Our aim is a crystal with a change in volume per atom of 0.9 %, within 0.1 %, among 12 point defects in crystals that contain phosphorus. We calculate candidates one after the other with PET-OMat-S in UPET. The following table collects the distance to the site's neighbours of the candidates from earlier calculations.

<table>
<tr><th>candidate</th><th>crystal structure</th><th>defect</th><th>mean distance to neighbours (Å)</th></tr>
<tr><td>Ga5In2As2P5</td><td>R3m</td><td>25% Se</td><td>2.590</td></tr>
<tr><td>AlGa3As3P</td><td>Cm</td><td>Zn-doped, cell of 32 atoms</td><td>2.438</td></tr>
<tr><td>Ga3InP4</td><td>Amm2</td><td>Mg-doped, cell of 32 atoms</td><td>2.476</td></tr>
<tr><td>MoP2</td><td>Cmc2_1</td><td>Ag-doped, cell of 36 atoms</td><td>2.623</td></tr>
<tr><td>Al2In5AsP6</td><td>Imm2</td><td>10% Sn</td><td>2.559</td></tr>
<tr><td>K4HgAsP</td><td>R3m</td><td>Ge-doped, cell of 28 atoms</td><td>2.537</td></tr>
<tr><td>GaIn2P3</td><td>P3m1</td><td>Cd-doped, +0.5% biaxial strain in the (0001) plane, cell of 24 atoms</td><td>2.542</td></tr>
<tr><td>GaBP2</td><td>R3m</td><td>Si-doped, +1% biaxial strain in the (0001) plane, cell of 28 atoms</td><td>2.244</td></tr>
<tr><td>AlPO4</td><td>I-4</td><td>Ga-doped, cell of 30 atoms</td><td>1.837</td></tr>
<tr><td>TaNbMoP3</td><td>R3</td><td>As-doped, cell of 24 atoms</td><td>2.575</td></tr>
<tr><td>Fe3P</td><td>I-4</td><td>25% S</td><td>2.312</td></tr>
<tr><td>B5As2P3</td><td>Imm2</td><td>16.7% S</td><td>2.020</td></tr>
</table>

Earlier results for point defects in crystals that contain phosphorus show that those with a larger distance to the site's neighbours mostly have a larger change in volume per atom, and this guides the choice. First we calculate Ag-doped MoP2 and obtain 1.7 %. To bring the value down, we take Fe3P with 25% S, a crystal with a smaller distance to the site's neighbours of 2.312 Å. The result is 0.0 %. By linear estimate from the last two results, the target lies near a distance to the site's neighbours of 2.477 Å. The closest remaining candidate, Mg-doped Ga3InP4 at 2.476 Å, gives -0.4 %. Against the rule of thumb, Mg-doped Ga3InP4 takes us further from the target. The distance to the site's neighbours is clearly not all that counts, and we go on. We are below the target and move to a larger distance to the site's neighbours: Ga5In2As2P5 with 25% Se, at 2.590 Å, yields 1.1 %. A linear estimate from the last two results suggests a distance to the site's neighbours of roughly 2.575 Å. The closest remaining candidate is As-doped TaNbMoP3, with 2.575 Å, whose calculation yielded 0.9 %. The result identifies this crystal as the one sought, which completes the search.